This section determines the strain along [0001] under uniaxial stress at which MgB2 (P6/mmm) attains a volume per atom of 9.41 Å³, within 0.01 Å³, using PBEsol calculations carried out in the unnamed plane-wave code. Calculations are available at -1.6, -0.8, 0, +0.8 and +1.6 % and at no other settings.

The first run, at 0 %, gives 9.47 Å³. So far the result is too high. It is known that stretching a crystal usually gives it more volume, and this points the search toward -1.6 %. The value there is 9.34 Å³. Drawing a straight line through the two latest points, one expects the target at roughly -0.74 %. At -0.8 %, the nearest setting available, the calculation gives 9.41 Å³. With this result inside the tolerance, the search stops here, having taken three runs.